Target: a density of 6.608 g/cm³ for ZrHfTi2Si4 (Pmmm), within 0.030 g/cm³. I vary the pressure and calculate with PET-OMAD-S, using UPET 0.3.1. Only 0, 3, 6 and 12 GPa can be computed, so I stay with those.

At 12 GPa the result is 6.871 g/cm³. The value so far is too high. Since pressure raises the density, I moved to 3 GPa, which gave 6.463 g/cm³. A straight line through the last two runs reaches the target at about 6.2 GPa. The nearest setting available is 6 GPa, which gives 6.604 g/cm³. This is close enough to 6.608 g/cm³. The search ends after three runs.